## Searching crystals that contain arsenic for a given minimum optical phonon frequency

Which of 13 crystals that contain arsenic has a minimum optical phonon frequency of 54 cm⁻¹, within 2 cm⁻¹? Candidates are calculated one at a time, using PET-OMat-S+D3(BJ) in UPET.

Each candidate has a volume per atom from earlier calculations. These are listed below.

```
candidate    structure  volume per atom (Å³)
Ga4As3P          P-43m                  22.2
SiPbAs2            R3m                  28.5
As4Se3S3            Cm                  22.0
In8As7P             R3                  25.5
As2Se3            C2/m                  23.2
In3AsP2             Cm                  26.5
Al4Sb3As           R3m                  27.5
As2Te3            C2/m                  27.6
As4Te3S3            Cm                  23.9
AlGa2As3            Cm                  22.9
GaAsP2              Cm                  19.0
Sb3AsTe4Se2        R3m                  29.0
AlGa2In3As6       P3m1                  25.7
```

Among crystals that contain arsenic, a larger volume per atom mostly goes with a lower minimum optical phonon frequency. Earlier results show this. The choice of candidate follows it.

Candidate one is As2Te3. Result: 48 cm⁻¹.

This undershoots. The search turns to AlGa2In3As6, whose volume per atom is smaller at 25.7 Å³. The result is 28 cm⁻¹.

The result for AlGa2In3As6 moved away from the target. This goes against the rule of thumb. The volume per atom alone does not decide the outcome. To raise the value, As4Se3S3 was calculated next, its volume per atom being 22.0 Å³ and thus smaller. The result was 55 cm⁻¹.

The result matches 54 cm⁻¹. This crystal is the answer.